The density of Cd2TeS (P3m1) depends on the biaxial strain in the (0001) plane. Target: 5.234 g/cm³, tolerance 0.010 g/cm³. Each run is a PBEsol calculation in GPAW. Runs are possible at 0, +1.5, +3 and +4.5 % only.

First run, at 0 %: 5.499 g/cm³.
The value so far is too high. Since stretching a crystal usually lowers its density, the next setting is +3 %. It gives 5.319 g/cm³.
A linear estimate puts the target near +4.4 %. The run at +4.5 %, the nearest available, gives 5.233 g/cm³.
This falls within the tolerance, and the search is done.

For reference, each run is listed below in sequence.

```
strain (%)	density (g/cm³)
0	5.499
3	5.319
4.5	5.233
```